The question is which pressure brings the volume per atom of HfMoN2 (P-6m2) to 10.563 Å³, within 0.020 Å³. Calculations with r2SCAN in VASP answer it. Runs are possible only at 0, 5, 10 and 15 GPa.

The search starts at 0 GPa. The result is 10.903 Å³. The value so far is too high. It is known that pressure lowers the volume per atom. This points to 5 GPa. The run there gave 10.733 Å³. The linear estimate from the last two runs is about 10.0 GPa. The closest setting on offer is 10 GPa. The result is 10.576 Å³. This is close enough to 10.563 Å³. The search is complete.

Below is the full list of runs, from first to last.

```
pressure (GPa)  volume per atom (Å³)
0                             10.903
5                             10.733
10                            10.576
```